**Target density for MnPt3 (Cu3Au type): search over pressure**

At which pressure does the density of MnPt3 (Cu3Au type) come to 17.47 g/cm³, within 0.02 g/cm³? Calculations with SevenNet-l3i5 in SevenNet 0.13.0 are used to answer this. Runs can be performed at 0, 1.5, 3 and 6 GPa, and at no other setting.

Run 1 is made at 6 GPa and gives 17.91 g/cm³.

It is known that pressure raises the density. As the value was too high, the search moved to 1.5 GPa, and the result was 17.58 g/cm³.

From a straight line through the two latest runs, the target lies at about 0.0 GPa. The nearest setting available is 0 GPa. It gives 17.46 g/cm³.

The deviation from the target is within the tolerance. The search therefore ends.